Calculations with r2SCAN+rVV10 (VASP) were run on one candidate after the other to find which of 11 crystals that contain niobium has a density of 11.41 g/cm³, with a tolerance of 0.30 g/cm³.

Each candidate's mean atomic mass, known before the search, is shown below.

| candidate | mean atomic mass (u) |
|---|---|
| HfNb4C5 (R-3m) | 61 |
| LiNbO3 (P4mm) | 30 |
| HfTa2NbN4 (P2/m) | 86 |
| TaNbN2 (Cm) | 75 |
| Nb2PdS6 (C2/m) | 54 |
| NbPtSe2S2 (P3m1) | 85 |
| TiTaNb2C2 (P3m1) | 73 |
| NbSiC2 (R3m) | 36 |
| NbSnSe3S (P3m1) | 80 |
| Hf2NbC2N (P3m1) | 81 |
| NbWSe4 (Cm) | 99 |

Among crystals that contain niobium, a higher mean atomic mass has mostly gone with a higher density in earlier results, and the choice of candidates follows this trend.

For LiNbO3, the first candidate, the result is 3.84 g/cm³. Since the value falls short, a candidate with a higher mean atomic mass comes next. That is Hf2NbC2N (81 u), which gives 11.50 g/cm³. This matches 11.41 g/cm³ within the tolerance, and the search ends with this crystal.